The pressure at which the change in volume per atom of BN (zinc blende) reaches -0.49 %, within 0.08 %, was determined from PBE calculations performed with GPAW 26.7.0. Runs can be performed only at the settings 2, 4, 6 and 8 GPa, and no intermediate values are accessible.

A first run at 4 GPa gave -1.04 %. A second run at 8 GPa was made to determine the direction, since the first value was too low. It yielded -2.04 %. Linear estimation from the last two runs gives approximately 1.8 GPa. The calculation was therefore performed at 2 GPa, the nearest setting available, and gave -0.53 %. Agreement within the tolerance was thereby reached after three runs, and the search was ended.